Using rev-vdW-DF2 in VASP, I searched for the strain along [010] under uniaxial stress that brings the volume per atom of NbW3S8 (Cm) to 18.037 Å³, within 0.020 Å³. The settings are limited to -3, -2, -1 and 0 %, so any run has to use one of them.

The first run, at -2 %, gave 17.820 Å³. At this point the result was too low. It is known that stretching a crystal usually gives it more volume, and that told me which side to search on. The next setting was 0 %, with a result of 18.038 Å³. Since this lies within the tolerance, no further runs were needed. The search took two runs in total.